**Screening crystals of space group R3m for a target minimum direct gap**

The question was which of 12 crystals of space group R3m had a minimum direct gap of 2.80 eV, within 0.10 eV. The minimum direct gap was calculated with PBEsol in Quantum ESPRESSO, one candidate at a time.

Before the search, the mean atomic mass of every candidate was available. These values are listed in the table that follows.

```
candidate   mean atomic mass (u)
ZnCd4Se2S3                    77
MgCd3S4                       61
Ca2ZrTiO6                     32
Ga7As6P                       69
Ti2Pt2SiGe                    98
Sc2ZnO4                       31
Zn3Al2O6                      31
Zn3In2O6                      47
AlGa4AsP4                     50
Sc3GaIn3N7                    46
Al4GaN5                       25
Zn3Ga2O6                      39
```

In choosing among the candidates, use was made of earlier results for crystals of space group R3m: those with a higher mean atomic mass had mostly shown a smaller minimum direct gap.

The first candidate was Ti2Pt2SiGe, whose minimum direct gap came out at 1.20 eV.

As the value was below the target, MgCd3S4 was calculated next, having a lower mean atomic mass, 61 u. It gave 1.31 eV.

The result fell short of the target, and a candidate with a lower mean atomic mass was chosen, Al4GaN5 at 25 u. This gave 3.14 eV.

A straight line through the last two results put the target at a mean atomic mass of about 32 u. Of the candidates left, Ca2ZrTiO6 came nearest, at 32 u, and it gave 2.87 eV.

The crystal examined last was accordingly the one being looked for.